**Tuning the heat capacity at 300 K of Cr (bcc) by share of Cr replaced by W**

The question is at which share of Cr replaced by W the heat capacity at 300 K of Cr (bcc) reaches 23.09 J/(K·mol of atoms), within 0.07 J/(K·mol of atoms). I answer it with PBEsol calculations in VASP. My runs are limited to 0, 25, 50, 75 and 100 %.

The first run, at 100 %, gives 24.19 J/(K·mol of atoms). The first run was at the end of the setting range, and its value was too high. With only one direction left, I moved to 75 %, which gave 23.87 J/(K·mol of atoms). A linear estimate from the last two points puts the target near 14 %. I ran the closest setting, 25 %, and got 23.05 J/(K·mol of atoms). That is within tolerance, so I stopped there.

For reference, I have collected all runs in the table that follows, in the order in which they were made.

```
share replaced (%)  isobaric heat capacity at 300 K (J/(K·mol of atoms))
100                                                                24.19
75                                                                 23.87
25                                                                 23.05
```